Data for Ta2NbSi6 (C222): density against biaxial strain in the (001) plane

Calculations with PBE in GPAW were used to determine the biaxial strain in the (001) plane at which the density of Ta2NbSi6 (C222) reaches 7.940 g/cm³, within 0.010 g/cm³. No settings other than -1.5, -1, -0.5 and 0 % were considered in the calculations.

The first run, at −0.5 %, gives 7.881 g/cm³.

The next run used −1.5 %, which gave 8.013 g/cm³. This setting was chosen on the side indicated by physics, since stretching a crystal usually lowers its density and the preceding value was too low.

The target is estimated at about −0.95 % by a straight line through the two latest runs. The nearest setting that can be used is −1 %, and it gives 7.947 g/cm³.

This value lies within the tolerance, so the search was concluded after three runs.